**Tuning the film height of ZrHfSe2S2 (single layer) by biaxial strain in its plane**

At what biaxial strain in its plane is the film height of ZrHfSe2S2 (single layer) equal to 3.143 Å, within 0.007 Å? PBEsol calculations in VASP 6.6.1 give the answer. The available settings are -2, -1, 0, +1 and +2 %, and no others can be run.

The first run, at -1 %, gives 3.246 Å. The result is too high, and a single run cannot tell which way to move. At +1 % it is 3.177 Å. By a straight line through the last two points, the target lies at about +2.0 %. +2 % is the nearest setting and gives 3.142 Å. Close enough to the target. Search finished after three runs.